In this search, the setting that changes is the biaxial strain in the (0001) plane, and the goal is a volume per atom of 29.35 Å³ for TiBr3 (P6_3/mcm), within 0.09 Å³. All runs use PBE+D3(BJ) in VASP. The calculations can only be carried out at a fixed set of settings, namely 0, +1.2, +2.4 and +3.6 %.

The search opens at 0 %, with a result of 27.39 Å³.

The value so far is too low. Since stretching a crystal usually gives it more volume, the next setting to try is +1.2 %, on the side this points to. It gives 28.01 Å³.

Drawing a straight line through the two most recent results points to about +3.8 %. We take the closest setting, +3.6 %, and get 29.29 Å³.

This is close enough to the target of 29.35 Å³, so the search stops after three runs.

Taken together, the runs described above look like this, listed in the order they were performed.

| strain (%) | volume per atom (Å³) |
|---|---|
| 0 | 27.39 |
| 1.2 | 28.01 |
| 3.6 | 29.29 |